# Data for crystals that contain aluminium: locating a given longitudinal speed of sound

Calculations with MACE-MPA-0 in MACE are used to find, among 12 crystals that contain aluminium, one whose longitudinal speed of sound is 6.9 km/s within 0.2 km/s. Candidates are taken one at a time. For each candidate, the mean nearest-neighbour distance is already known from previous calculations and is tabulated below.

| candidate | mean nearest-neighbour distance (Å) |
|---|---|
| Sc3AlN4 (C2/m) | 2.1739 |
| ScHfAlGa (Imma) | 2.9513 |
| VAl3O6 (R3) | 1.8900 |
| Al2Pt9Ge (P4/mmm) | 2.7639 |
| ScAl2GaSe6 (R3) | 2.5610 |
| Al3NiAg (R3m) | 2.6366 |
| Al3GaInN5 (R3m) | 1.9254 |
| Th2AlAu3 (P-6m2) | 2.9096 |
| TiAl10W (P312) | 2.7452 |
| Ti6AlSnC2 (Fm-3m) | 2.2658 |
| Hf6AlSiC4 (P-6m2) | 2.3731 |
| AlGa2InSb4 (P1) | 2.7012 |

In earlier results for crystals that contain aluminium, a lower longitudinal speed of sound was mostly found where the mean nearest-neighbour distance was larger. This relation, limited to crystals that contain aluminium, is used to select candidates. The first calculation, for ScAl2GaSe6, yields 4.5 km/s. The result is below the target, which points to a crystal with a smaller mean nearest-neighbour distance. Sc3AlN4, whose mean nearest-neighbour distance is 2.1739 Å, gives 10.0 km/s. A linear estimate based on the last two results puts the required mean nearest-neighbour distance at about 2.3921 Å. The nearest candidate left is Hf6AlSiC4, with 2.3731 Å, and the calculation gives 5.7 km/s. A linear estimate from the last two results places the target at a mean nearest-neighbour distance of about 2.3175 Å. The nearest remaining candidate is Ti6AlSnC2, at 2.2658 Å, which yields 7.0 km/s. This is the crystal sought, as its value is close enough to 6.9 km/s.